## A search among crystals that contain nitrogen for a prescribed minimum direct gap

The question addressed here is which of 12 crystals that contain nitrogen has a minimum direct gap of 2.2 eV, within 0.2 eV. The minimum direct gap is calculated with evGW0@r2SCAN in VASP, one candidate at a time. The calculations were performed on structures relaxed beforehand with HSE06. Prior to the search, the mean atomic mass of each candidate is known. These values are given below.

\begin{tabular}{lrr}
\hline
candidate & structure & mean atomic mass (u) \\
\hline
Sc2InN3 & C2/c & 41.13 \\
SiC2N4 & Pn-3m & 15.45 \\
Sc2GaN3 & C2/c & 33.61 \\
MgCN2 & R-3m & 16.08 \\
Si3Sn3N8 & C2 & 39.46 \\
Sc3Al4GaN8 & Cm & 26.54 \\
GaN & wurtzite & 41.87 \\
HfSi5N8 & I-4 & 30.78 \\
SiGe5N8 & Pm & 35.95 \\
InAlN2 & P3m1 & 42.45 \\
YN & rock salt & 51.46 \\
Sc2AlN3 & C2/c & 26.49 \\
\hline
\end{tabular}

For crystals that contain nitrogen, earlier results indicate that the minimum direct gap is mostly smaller where the mean atomic mass is higher. The choice of the next candidate follows this.

For Sc3Al4GaN8, the first candidate, the calculated minimum direct gap is 4.7 eV. The result lies above the target. Moving to a higher mean atomic mass, the next candidate is InAlN2, at 42.45 u, and it gives 2.3 eV. This identifies the crystal sought, after two runs.